Among 13 crystals of space group P3m1 that contain copper, which one has a density of 7.633 g/cm³, within 0.200 g/cm³? To answer this, we calculate the density with MACE-MPA-0 in MACE, one candidate after another. The table gives the mean atomic mass of each candidate. These values are known in advance.

```
candidate   mean atomic mass (u)
AlCuO2                     30.63
Mg3Cu5SeS7                 43.38
AlCdCuO3                   41.82
InCu                       89.18
SrMgCuSb2                  83.80
TiCu                       55.71
MgCdCuO3                   41.38
Zn3CuO4                    40.46
GaCuO2                     41.32
InCuO2                     52.59
CuAuSnBi                  147.05
Zn2CuO3                    40.38
Al2CuPt2                  101.53
```

The choice is guided by a trend. For crystals of space group P3m1 that contain copper, those with a higher mean atomic mass mostly show a higher density.

The starting candidate is InCuO2. The value obtained is 6.022 g/cm³.

The result lies below the target. We therefore turn to a crystal with a higher mean atomic mass: SrMgCuSb2, at 83.80 u. Its value is 4.918 g/cm³.

The result for SrMgCuSb2 moved away from the target, against the rule of thumb. The mean atomic mass is not all that counts. The search continues. Since the result is too low, I chose a crystal with a higher mean atomic mass next, namely CuAuSnBi (147.05 u), and it gives 10.698 g/cm³.

The last two results define a straight line. It reaches the target at a mean atomic mass of about 113.51 u. Among those left, Al2CuPt2 is closest, at 101.53 u, and gives 10.499 g/cm³.

The value is too high. A lower mean atomic mass is called for, so InCu comes next (89.18 u). The result is 7.770 g/cm³.

The search is complete after five runs. This is the crystal sought.